## Searching crystals that contain tin for a wanted maximum zone-centre phonon frequency without LO shift

The goal is a maximum zone-centre phonon frequency without LO shift of 947.0 cm⁻¹, within 30.0 cm⁻¹. There are 11 crystals that contain tin to choose from, and each is calculated with MACE-MPA-0 in MACE only when needed. Known in advance is the mean atomic mass of each candidate, as listed here:

| candidate | structure | mean atomic mass (u) |
|---|---|---|
| LaInRh2Sn | I4mm | 115.7 |
| Ba4Zr5SnO15 | Cmmm | 54.6 |
| TiSn3S8 | R-3m | 55.0 |
| Ta4PtSnC4 | P3m1 | 108.6 |
| Mg2In2HgSn | Pm | 99.6 |
| Si2GeSnO8 | P3 | 31.3 |
| HfSiGeSnO8 | I-4m2 | 43.8 |
| AuPd3SnBi | P3m1 | 140.7 |
| KLaRuSnO6 | F-43m | 49.4 |
| VWSn2S8 | C2/m | 60.7 |
| Co4GeSn | P-6m2 | 71.2 |

For crystals that contain tin, the mean atomic mass and the maximum zone-centre phonon frequency without LO shift mostly move in opposite directions in earlier results, with a higher mean atomic mass going with a lower maximum zone-centre phonon frequency without LO shift. The choice below follows this.

We start with KLaRuSnO6. Its maximum zone-centre phonon frequency without LO shift comes out as 762.9 cm⁻¹. The result is too low, so the search moves to a lower mean atomic mass. For Si2GeSnO8, with 31.3 u, the value is 1114.6 cm⁻¹. Next, a linear estimate from the last two results gives a mean atomic mass of about 39.9 u, so HfSiGeSnO8 (43.8 u) is calculated. It gives 939.1 cm⁻¹. Since the result lies within the tolerance, the search is over and this crystal is the one sought.